**Protocol: the pressure needed for a target lattice parameter a of AlCuAg (Imm2)**

I want to find the pressure at which AlCuAg (Imm2) has a lattice parameter a of 3.012 Å, within 0.002 Å. For this, I run PBEsol calculations in VASP 6.6.1. The set of settings I can compute is fixed to 0, 1.5, 3 and 6 GPa, and no other setting can be checked.

Run 1 is at 0 GPa. It gives 3.022 Å. The result so far is too high. Since pressure usually shortens the lattice parameters, I move to 1.5 GPa, which gives 3.011 Å. The result lies within the tolerance. I end the search after two runs. Interpolated between the runs, the value of exactly 3.012 Å lies at about 1.36 GPa.